# How to search phosphorus-doped crystals that contain sulfur for a target maximum gap near the Fermi level

Which of these 10 phosphorus-doped crystals that contain sulfur has a maximum gap near the Fermi level of 0.28 eV, to within 0.04 eV? To find out, we calculate the maximum gap near the Fermi level for one candidate at a time, using PBE in Quantum ESPRESSO.

The following table gives one value per candidate: its distance to the site's neighbours, as found in earlier calculations.

| candidate | crystal structure | defect | mean distance to neighbours (Å) |
|---|---|---|---|
| Pb2SeS | R-3m | P-doped, cell of 28 atoms | 2.9388 |
| Cd4SeS3 | P-43m | P-doped, cell of 32 atoms | 2.5248 |
| NaS | P6_3/mmc | P-doped, cell of 32 atoms | 2.1585 |
| Cd4Se3S | P-43m | P-doped, cell of 32 atoms | 2.5266 |
| PbS | I4/mmm | P-doped, −0.5% biaxial strain in the (001) plane, cell of 32 atoms | 2.9346 |
| MgCd3S4 | P-43m | P-doped, cell of 32 atoms | 2.5221 |
| CsHSO4 | P2_1/c | P-doped, cell of 28 atoms | 2.0873 |
| Al2CS | R3m | P-doped, −2% biaxial strain in the (0001) plane, cell of 28 atoms | 2.2951 |
| Cd2TeS | P-4m2 | P-doped, cell of 32 atoms | 2.5393 |
| Zn2SeS | R3m | P-doped, cell of 28 atoms | 2.3170 |

Earlier calculations on phosphorus-doped crystals that contain sulfur show a trend that guides our choice: crystals of this kind with a larger distance to the site's neighbours mostly have a smaller maximum gap near the Fermi level.

First we take P-doped NaS, for which the maximum gap near the Fermi level is 0.57 eV.

The result is above the target. Moving to a larger distance to the site's neighbours leads to P-doped Zn2SeS, whose distance to the site's neighbours is 2.3170 Å. The calculation gives 1.31 eV.

The result for P-doped Zn2SeS does not follow the rule of thumb and moves away from the target. So we should not rely on the distance to the site's neighbours alone. The search continues. To bring the value down, a crystal with a larger distance to the site's neighbours is needed. P-doped Cd2TeS, with a distance to the site's neighbours of 2.5393 Å, gives 0.43 eV.

Since the value exceeds the target, the next candidate should have a larger distance to the site's neighbours. The calculation for P-doped PbS, whose distance to the site's neighbours is 2.9346 Å, gives 0.27 eV.

That is within the tolerance, which means we have found the crystal we wanted.